Effect of share of C replaced by N on the density of HfC (rock salt)

Target: a density of 12.80 g/cm³ for HfC (rock salt), within 0.05 g/cm³. Setting varied: share of C replaced by N. Method: PBE in SIESTA 5.4.2. The data set covers 0, 25, 50, 75 and 100 % and no other settings.

First run: at 100 %, 13.57 g/cm³. The first result, from an end setting, was too high. Settings on one side are all that is left. We try 75 % next. The result is 13.29 g/cm³. The last two runs give a linear estimate of about 31 %. The next run is at 25 %, the nearest available setting. It gives 12.79 g/cm³. This matches the target of 12.80 g/cm³ within the tolerance. The search stops after three runs.